This section asks one question. What biaxial strain in the (0001) plane gives GaAlAs2 (P3m1) a maximum zone-centre phonon frequency without LO shift of 344.8 cm⁻¹, within 2.0 cm⁻¹? Runs with GFN1-xTB in tblite 0.8.0 settle it. The calculations can be done at -2, -1, 0, +1 and +2 % only.

We start at 0 %. The result is 320.9 cm⁻¹.

This value is too low. With only one run, the direction is open. A second run at +1 % gives 316.7 cm⁻¹.

The last step went the wrong way. So the next run is at -1 %, on the other side. It gives 332.9 cm⁻¹.

A straight line through the last two runs reaches the target at about -2.5 %. The nearest available setting is -2 %. It gives 344.7 cm⁻¹.

This is within the tolerance, and the search ends.